This memo describes a search for the biaxial strain in the (0001) plane at which Al2O3 (R-3c) has a minimum optical phonon frequency of 298.8 cm⁻¹, within 1.0 cm⁻¹. Each run is a calculation with PET-OMat-S in UPET. Calculations can be run only at the following settings: -1.5, -0.75, 0, +0.75 and +1.5 %.

Starting at 0 %, the calculation gives 293.7 cm⁻¹.

Since the result is too low and the direction is not known from a single run, we try −0.75 %. This gives 298.9 cm⁻¹.

This meets the tolerance, and no further runs are needed.

An interpolation between the runs gives about −0.736 % as the setting for exactly 298.8 cm⁻¹.